Problem: which of 11 films that contain selenium has an ionisation energy of 4.921 eV, within 0.070 eV? The ionisation energy is calculated for one candidate at a time with HSE06@PBE in GPAW. Structural relaxation was not part of these runs: it had been done before with PBE.

For each candidate, the band gap from earlier calculations is listed here.

| candidate | crystal structure | film | band gap (eV) |
|---|---|---|---|
| Pb3Te2Se(10-10) | P-3m1 | 11.8 Å | 0.9 |
| Li3LaSeC(11-20) | P3m1 | 6.1 Å | 1.6 |
| Zn2CdSe2S(010) | Cm | 8.1 Å | 2.7 |
| CdSe(110) | – | 13 Å, Se at the surface | 1.8 |
| Zn2SeS(11-20) | R3m | 4.0 Å | 3.6 |
| Zn4Te2SeS(010) | Cm | 10.4 Å | 2.6 |
| RbLuSe2(11-20) | R-3m | 4.2 Å | 3.4 |
| CsBSe3(001) | P2_1/c | 12.2 Å | 2.5 |
| MgZn2SeS2(100) | I-4m2 | 6.0 Å | 3.2 |
| Al2SeS(100) | Pmn2_1 | 7.5 Å | 2.0 |
| PbSeO3(001) | P2_1/m | 12.8 Å | 4.5 |

Since earlier results for films that contain selenium show that a larger band gap mostly comes with a higher ionisation energy, the band gap serves as a guide. To start, we take CsBSe3(001), which gives 5.118 eV. To bring the value down, Al2SeS(100) is calculated (band gap 2.0 eV, smaller): 5.699 eV. The value for Al2SeS(100) went the wrong way, which shows that band gap alone does not decide the outcome. We go on. To bring the result down, the search picks a crystal with a smaller band gap: Pb3Te2Se(10-10) (0.9 eV). It gives 4.907 eV. Since this crystal meets the target, the search is complete after three runs.